### Which share of C replaced by Ge gives C (diamond) the volume per atom we want?

At which share of C replaced by Ge does the volume per atom of C (diamond) reach 23.2 Å³, within 0.9 Å³? I answer this with PET-OMAD-S calculations in UPET 0.3.1. Runs are available at 0, 25, 62.5, 87.5 and 100 % and at no other setting.

Starting at 0 %, I obtain 5.6 Å³. Too low on the first run, at a setting that cannot be pushed further: so the remaining candidates all lie on one side. The next run uses 62.5 % and gives 14.3 Å³. I keep going the same way, to 87.5 %, since the last step was right but too short. It yields 19.6 Å³. That step was in the right direction, though too small. At 100 %, further along, I get 22.8 Å³. The result lies within the tolerance, so I am done after four runs.

Here are all of these runs in one table, in the order I carried them out.

\begin{tabular}{lr}
\hline
share replaced (\%) & volume per atom (Å³) \\
\hline
0 & 5.6 \\
62.5 & 14.3 \\
87.5 & 19.6 \\
100 & 22.8 \\
\hline
\end{tabular}